### Films that contain tellurium: selection by electron affinity

This report covers a search among 9 films that contain tellurium for an electron affinity of 3.23 eV within 0.04 eV. Each candidate is calculated separately with RPBE in GPAW 26.7.0. Relaxation of the structures had been done separately with PBEsol. Table of band gaps for all candidates, taken from earlier calculations:

```
candidate          crystal structure   film  band gap (eV)
Zn6TeSe3S2(100)                   C2  6.0 Å          1.846
ZnCdTe2(11-20)                   R3m  4.4 Å          2.483
MgTe3(100)                   P-42_1m  3.9 Å          1.017
Ga2Te3(11-20)                   R-3m  8.1 Å          0.830
Zn3Te2Se(11-20)                 P3m1  6.3 Å          1.809
ZnTe(110)                zinc blende  8.6 Å          2.070
GaInTe5(100)                     I-4  7.9 Å          1.254
ZnCd2Te3(110)                 Cmc2_1  8.8 Å          1.922
Sn2PbTe2Se(11-20)               P3m1  6.6 Å          0.373
```

Among films that contain tellurium, a larger band gap has mostly gone with a smaller electron affinity in earlier results, and the search uses this to choose the next candidate.

ZnCdTe2(11-20) is calculated first and gives 2.73 eV. The value falls short of the target. Next is Zn3Te2Se(11-20), which has a smaller band gap (1.809 eV). Result: 3.41 eV. Linear estimate from the last two points: band gap about 1.987 eV. The closest remaining candidate is ZnCd2Te3(110), at 1.922 eV, which yields 3.36 eV. Too high. Moving to a larger band gap, ZnTe(110) (2.070 eV) is calculated and yields 2.98 eV. Search closed without a match. From the results so far and the rule guiding the search, the wanted crystal should have a band gap between 1.922 eV and 2.070 eV, yet none of the untried candidates falls in that range. The closest result was that of ZnCd2Te3(110), at 3.36 eV.